# Finding the biaxial strain in the (010) plane that gives FeNi2Pt (P2/m) the wanted density

I ran PBEsol in VASP to find the biaxial strain in the (010) plane at which FeNi2Pt (P2/m) reaches a density of 12.702 g/cm³. The tolerance was 0.009 g/cm³. At the moment the only settings I can compute are 0, +0.75, +1.5 and +2.25 %.

The first run, at +1.5 %, gives 12.637 g/cm³. Right now the value is too low. Since stretching a crystal usually lowers its density, I moved to +0.75 %. The value there is 12.698 g/cm³. That result meets the target within the tolerance. No further runs are needed.